Calculations with PET-MAD-S 1.6+D3(BJ) in UPET were used to determine at which biaxial strain in the (0001) plane the strain normal to the plane of Sn2SeS3 (P3m1) came to 0.79 %, within 0.09 %. Only the settings -1, -0.5, +0.5 and +1 % were available for the runs.

The first value obtained, at +1 %, was −1.06 %. The value so far was too low. Since a crystal that is stretched in a plane usually gets thinner across it, the next run used +0.5 %, which gave −0.76 %.

The last step had gone the right way but not far enough, so the next run was made further on, at −1 %. It gave 0.74 %. That value was close enough to 0.79 %, and no further runs were made. In total the search took three runs.